**Which of the crystals of space group I-4m2 that contain sulfur has the wanted entropy at 298 K**

This entry records a search among 9 crystals of space group I-4m2 that contain sulfur for an entropy at 298 K of 36.68 J/(K·mol of atoms), within 0.50 J/(K·mol of atoms). I run PBEsol in VASP for one candidate at a time. Each candidate is listed with its mean atomic mass, known beforehand.

| candidate | mean atomic mass (u) |
|---|---|
| CdHg2S3 | 102 |
| Be2CdS3 | 38 |
| Cd3Te2S | 104 |
| ZnCd2Te2S | 96 |
| MgZn2Se2S | 58 |
| Zn3Te2S | 81 |
| MgCd2Te2S | 89 |
| ZnCd2S3 | 64 |
| Mg2CdS3 | 43 |

Among crystals of space group I-4m2 that contain sulfur, a higher mean atomic mass has mostly gone with a higher entropy at 298 K in earlier results, so I let that guide which candidate to try.

1. The first candidate is Be2CdS3, and its entropy at 298 K comes out as 22.27 J/(K·mol of atoms).
2. The result is too low. Next is MgCd2Te2S, whose mean atomic mass is higher at 89 u, and it gives 41.24 J/(K·mol of atoms).
3. The last two results define a straight line that reaches the target at a mean atomic mass of about 77 u. Of the candidates not yet calculated, Zn3Te2S (81 u) is closest, and its result is 37.56 J/(K·mol of atoms).
4. To bring the value down I go to a lower mean atomic mass: ZnCd2S3 at 64 u gives 34.08 J/(K·mol of atoms).

I made four runs in total and stop here. The mean atomic mass of the wanted crystal should lie between 64 u and 81 u, according to the results and the guiding rule, yet no candidate left to try falls between those values. The closest I came was 37.56 J/(K·mol of atoms), for Zn3Te2S.